**Searching among crystals that contain scandium for a target formation energy**

To find which of 8 crystals that contain scandium reaches a formation energy of -3.1403 eV/atom within 0.1000 eV/atom, the candidates are calculated one by one with PBEsol in VASP 6.6.1.

For each candidate, the mean nearest-neighbour distance is already known from earlier calculations and is given in the following table.

```json
[
  {"candidate": "Y2ScIn3N6 (C2)", "mean nearest-neighbour distance (Å)": 2.302},
  {"candidate": "ScAgO2 (R-3m)", "mean nearest-neighbour distance (Å)": 2.064},
  {"candidate": "Y2ScAlO6 (P4/mmm)", "mean nearest-neighbour distance (Å)": 2.028},
  {"candidate": "BaSc2HfO6 (Pmc2_1)", "mean nearest-neighbour distance (Å)": 2.126},
  {"candidate": "ScInAg2S4 (P2/m)", "mean nearest-neighbour distance (Å)": 2.384},
  {"candidate": "ScInN2 (P4/nmm)", "mean nearest-neighbour distance (Å)": 2.231},
  {"candidate": "Sc3InO6 (R-3)", "mean nearest-neighbour distance (Å)": 2.066},
  {"candidate": "Y3ScO6 (P-3m1)", "mean nearest-neighbour distance (Å)": 2.187}
]
```

Among crystals that contain scandium, a larger mean nearest-neighbour distance has mostly gone with a higher formation energy in earlier results, and the choice of candidates follows this.

Starting with Y2ScIn3N6, the calculation gives -0.8801 eV/atom.

With the value too high, Sc3InO6 follows, having a smaller mean nearest-neighbour distance of 2.066 Å. It gives -3.1213 eV/atom.

The tolerance is satisfied, which identifies this crystal as the one the search was looking for.